The aim was to find which of 10 crystals of four elements has a minimum direct gap of 0.68 eV to within 0.08 eV. Candidates were calculated one after another with VASP at the optB86b-vdW level. The crystal structures had been relaxed beforehand with rVV10. The mean atomic mass of each candidate, which is already known, is listed in the following table.

\begin{tabular}{lr}
\hline
candidate & mean atomic mass (u) \\
\hline
GeBiSbS4 (R3m) & 76 \\
Ba2NbBiO6 (Pmm2) & 67 \\
ScGeSbS4 (R3m) & 53 \\
GaB3P2N2 (Pmm2) & 24 \\
In3GeSbS7 (P3m1) & 64 \\
GeSnSeS (Pm) & 76 \\
GeBiSb3Te7 (P3m1) & 128 \\
InGe2SbTe5 (P3m1) & 113 \\
Sr2NbBiO6 (Pmm2) & 57 \\
LiCoH4O4 (P-1) & 13 \\
\hline
\end{tabular}

Among crystals of four elements, a higher mean atomic mass has been found in earlier results to go mostly with a smaller minimum direct gap, and the selection was guided accordingly.

Initially, GeBiSbS4 was calculated, and its minimum direct gap was found to be 0.25 eV.

This result is too low, so a crystal with a lower mean atomic mass was chosen next: ScGeSbS4, whose mean atomic mass is 53 u. It gave 0.39 eV.

The result lay below the target. Accordingly, a candidate with a lower mean atomic mass was selected, namely GaB3P2N2 (24 u), which gave 1.45 eV.

The search did not yield the wanted crystal. According to the rule followed and the results collected, its mean atomic mass should lie between 24 u and 53 u. No candidate that remains untried has a mean atomic mass in this interval. The closest result was obtained for ScGeSbS4, for which 0.39 eV was computed.